Goal: find the strain along [001] under uniaxial stress at which PtIr7 (Fmm2) has a density of states near the Fermi level of 1.261 states/eV per atom, give or take 0.008 states/eV per atom. Method: PBEsol in VASP. Calculations were possible at -3, -1.5, 0, +1.5 and +3 %, and at no other settings.

Run 1 at 0 % comes out at 1.240 states/eV per atom. Below target. To see which way to go, the next run is at −1.5 %, with 1.210 states/eV per atom. Drawing a straight line through the last two results puts the target near +1.0 %. I ran the nearest setting, +1.5 %, and got 1.278 states/eV per atom. The target of 1.261 states/eV per atom lies between the results for 0 % and +1.5 %, which are neighbouring settings, but neither result is within the tolerance. The closest is +1.5 %, with 1.278 states/eV per atom. A straight line between the two results reaches the target at about +0.8 %.

Below is the full list of runs, in the order I made them.

\begin{tabular}{lr}
\hline
strain (\%) & DOS within 0.2 eV of the Fermi level (states/eV per atom) \\
\hline
0 & 1.240 \\
-1.5 & 1.210 \\
1.5 & 1.278 \\
\hline
\end{tabular}